The goal is to find the strain along [001] under uniaxial stress at which the mean nearest-neighbour distance for Al2InAs3 (Imm2) comes to 2.463 Å, within 0.001 Å. I ran LDA calculations in CP2K 2026.2 at several settings. We can only run at -1, 0, +1 and +2 %, which means the closest match among those is the best we can report.

The first setting tried is 0 %, which gives 2.460 Å. The value so far is too low. Since stretching a crystal usually moves its atoms apart, the next setting to try is +1 %, which gave 2.463 Å. This one is inside the tolerance, which ends the search.